Which of these 11 crystals with the rock-salt structure has a heat capacity at 300 K of 23.80 J/(K·mol of atoms), within 0.30 J/(K·mol of atoms)? We calculate the heat capacity at 300 K with PET-OMAD-S in UPET 0.3.1, one candidate at a time.

The following table gives the volume per atom for each candidate, as obtained in earlier calculations.

```
candidate	volume per atom (Å³)
BaO	20.9
NaI	32.9
KI	43.0
RbI	48.5
PbS	25.7
CaS	22.3
RbF	22.1
NaF	12.6
LiI	25.7
TaC	10.9
VC	8.7
```

The search is guided by a trend seen in earlier results for crystals with the rock-salt structure, where a larger volume per atom mostly goes with a higher heat capacity at 300 K.

We start with LiI. Its heat capacity at 300 K is 25.18 J/(K·mol of atoms).

That is too high, so we turn to a crystal with a smaller volume per atom: RbF, with 22.1 Å³. It gives 25.45 J/(K·mol of atoms).

With RbF, the result moved away from the target although the volume per atom pointed the other way. We take this into account and go on. To bring the result down, we pick a crystal with a smaller volume per atom, namely NaF at 12.6 Å³. The calculation gives 23.86 J/(K·mol of atoms).

So this crystal fits the target within the tolerance, and we stop here.